The aim is to find the strain along [111] under uniaxial stress at which MgSe (rock salt) has a band gap of 1.62 eV (tolerance 0.01 eV). Calculations were run with PBEsol in Quantum ESPRESSO. The available settings are limited to -3, -2, -1 and 0 %.

Run 1 is at 0 % and gives 1.78 eV.

The first run used a setting at one end of the available range, and its value was too high. Only settings on one side therefore remain, and the next is -2 %, which gives 1.63 eV.

That lies close enough to 1.62 eV, and the search stops after two runs.